We looked for a crystal among 12 single layers whose ionisation energy is 5.39 eV, with a tolerance of 0.10 eV. Each candidate was calculated in turn with r2SCAN+D4 in VASP. We did not relax the structures in this step. They had already been relaxed with PBE+D3(BJ). Earlier calculations give us the band gap of each candidate, listed in the following table.

```
candidate,band gap (eV)
Bi2Se3,1.275
Bi2Te3,1.368
Bi2S3,1.456
InSe,2.106
Bi3SbTe6,1.210
CdBr2,3.930
BiSb3Te6,1.036
SI2O6,2.454
Sb2Te3,0.964
GaSe,2.541
Sb2S3,0.969
GaTe,1.820
```

Earlier results for single layers show that those with a larger band gap mostly have a higher ionisation energy. We used this to guide which candidate to try.

For Bi2Se3, our first candidate, we get an ionisation energy of 6.19 eV. The result is too high. Sb2Te3, with a band gap of 0.964 eV, is a candidate with a smaller band gap, and it gives 4.95 eV. A linear estimate based on the last two results gives a band gap of about 1.074 eV. Of the remaining crystals, BiSb3Te6 is closest at 1.036 eV, and its result is 5.15 eV. This is lower than we want, so we went to Bi3SbTe6, whose band gap of 1.210 eV is larger. We get 5.43 eV. So this is the crystal we were looking for.